## Search for the strain along [100] under uniaxial stress at which MgCd3Se4 (Amm2) reaches a given transverse strain

Task: find the strain along [100] under uniaxial stress at which the transverse strain of MgCd3Se4 (Amm2) reaches 0.520 %, within 0.100 %. Each run calculates the transverse strain with PBE in VASP. Each run must use one of the following settings: -3, -1.5, +1.5 and +3 %.

A first run at -3 % yields 1.014 %.

So far the value is too high. Given that a crystal that is stretched in one direction usually shrinks across it, +1.5 % is run next and produces -0.519 %.

The last two runs give a linear estimate of about -1.5 %, so the next run is at -1.5 %, the nearest available setting. It gives 0.513 %.

This is within the tolerance, so the search ends.